# Dependence of the entropy at 298 K of Pb (fcc) on the pressure

At what pressure does the entropy at 298 K of Pb (fcc) come to 60.29 J/(K·mol of atoms), within 0.20 J/(K·mol of atoms)? To find out, calculations were run with PBEsol in VASP. Calculations are available only at the settings 0, 1, 2 and 4 GPa.

The search begins at 0 GPa, where the result is 62.51 J/(K·mol of atoms). First run: extreme setting, value too high. Only the settings on one side remain, so 1 GPa comes next. Result: 61.34 J/(K·mol of atoms).

A straight line fitted to the previous two runs crosses the target at about 1.9 GPa. The next calculation uses the closest available setting, 2 GPa, and yields 60.32 J/(K·mol of atoms). Since this value is within the tolerance of the target value, no further runs are needed.